Here we search 13 crystals that contain manganese for one with a formation energy of −0.61 eV/atom, accepting a deviation of 0.09 eV/atom. The calculations, made one candidate at a time, use LDA in VASP.

For each candidate, the mean nearest-neighbour distance is known from earlier calculations and is shown below.

| candidate | mean nearest-neighbour distance (Å) |
|---|---|
| MnFe3 (C2/m) | 2.39 |
| MnSi (P2_13) | 2.24 |
| MnAgPtSn (F-43m) | 2.76 |
| TiMn2SnO6 (R3) | 1.97 |
| SrMn2BiSb (P3m1) | 2.70 |
| Ca2TiMnO6 (P4/mmm) | 2.00 |
| MnCoNi2 (C2/m) | 2.39 |
| MnFeNi4Pt2 (Pmmm) | 2.53 |
| Mn5Mo3 (P4/mmm) | 2.50 |
| MnFe3 (P-6m2) | 2.37 |
| MnBN2 (P-6m2) | 1.61 |
| Mn3Mo3Sn2 (Pm) | 2.49 |
| Mn3FeCo12 (P4/mmm) | 2.39 |

To choose among the candidates, we can draw on earlier results for crystals that contain manganese. In these, crystals with a larger mean nearest-neighbour distance mostly have a higher formation energy.

We begin with MnAgPtSn. Its formation energy comes out as −0.01 eV/atom. The result lies above the target. We therefore turn to MnFeNi4Pt2, which has a smaller mean nearest-neighbour distance of 2.53 Å, and obtain −0.12 eV/atom. This is too high, so we next choose a crystal with a smaller mean nearest-neighbour distance: MnFe3 (C2/m), whose mean nearest-neighbour distance is 2.39 Å. It gives −0.09 eV/atom. The value for MnFe3 (C2/m) lies further from the target than before, so the mean nearest-neighbour distance cannot be the only consideration. We nevertheless continue with the search. Since the value is too high, the next candidate should have a smaller mean nearest-neighbour distance. We take MnSi (2.24 Å) and find −0.55 eV/atom. With this result we have found the crystal we were looking for, and no further candidates need to be examined.